Calculations with PBEsol in SIESTA are used to answer one question: at which biaxial strain in the (001) plane does ZrSi (Pnma) reach a density of 5.69 g/cm³, within 0.03 g/cm³? The available settings are limited to -3, -1.5, 0, +1.5 and +3 %. Other settings cannot be computed.

Our first run is at -1.5 %. It yields 5.84 g/cm³. Here the result is too high. Since stretching a crystal usually lowers its density, we can tell where to look rather than guess. The next run uses +1.5 %, and it yields 5.58 g/cm³.

Following the straight line through the last two runs leads to about +0.2 %. So the next run is at 0 %, which yields 5.71 g/cm³. That is close enough to 5.69 g/cm³, and we can stop here.